The question addressed here is at which biaxial strain in the (001) plane the maximum atomic spin moment of Fe7Co (Im-3m) reaches 2.30 μB, within 0.01 μB. It is answered by PBEsol calculations in VASP. Only the settings -2.4, -1.2, 0, +1.2 and +2.4 % are accessible to the calculations.

At +2.4 %, the first calculation yields 2.39 μB. The search began at an extreme of the available settings. The value obtained there was too high, which leaves only settings on one side. Of these, 0 % is taken next and gives 2.35 μB. From a linear estimate based on the last two runs, the target lies at about -3.0 %. The next run is therefore made at -2.4 %, the nearest available setting, and gives 2.31 μB. The result is within the tolerance, so the search is complete after three runs.